## Finding the biaxial strain in the (001) plane that gives Si3Sn7 (Imm2) the wanted mean nearest-neighbour distance

This section looks for the biaxial strain in the (001) plane that brings the mean nearest-neighbour distance of Si3Sn7 (Imm2) to 2.7680 Å within 0.0020 Å. Each run is a PET-OMAD-S calculation in UPET 0.3.1. The settings we are able to run are -2, -1, 0, +1 and +2 %, and no others.

Our starting point is -2 %, with a result of 2.7429 Å. We know that stretching a crystal usually moves its atoms apart. With the current value too low, that points towards -1 %, and the run there gives 2.7515 Å. A linear estimate from the last two runs points to about +0.9 %. We take +1 %, the closest available setting, and get 2.7680 Å. With 2.7680 Å at +1 %, we are within tolerance, so the search ends here after three runs.